The strain along [110] under uniaxial stress is varied until the band gap of Ba2Hf2SO5 (I4/mmm) lies within 0.006 eV of 2.085 eV. The band gap is obtained with PBE in VASP. Only the settings -2.25, -1.5, -0.75 and 0 % are available for calculation.

At 0 %, the first run yields 2.156 eV. At the starting setting, which lies at one end of the range, the value came out too high. All remaining candidates lie on one side of this setting. Of these, -0.75 % was run next. Its result is 2.120 eV. A linear estimate from the last two runs places the target near -1.48 %. The run at -1.5 %, the nearest available setting, gives 2.083 eV. This result matches the target of 2.085 eV within the tolerance. The search ends here, after three runs.